This workflow searches for the strain along [100] under uniaxial stress that brings the volume per atom of Li2S3N2O3 (C2) to 12.716 Å³ (tolerance 0.010 Å³). Each run is an LDA calculation in the unnamed code. The workflow supports runs at the following settings only: -1, 0, +1 and +2 %.

Starting at +1 % gives a value of 12.637 Å³.

At this point the result is too low. It is known that stretching a crystal usually gives it more volume, so the search moves to +2 %, obtaining 12.711 Å³.

The result is close enough to 12.716 Å³, and the search stops here after two runs.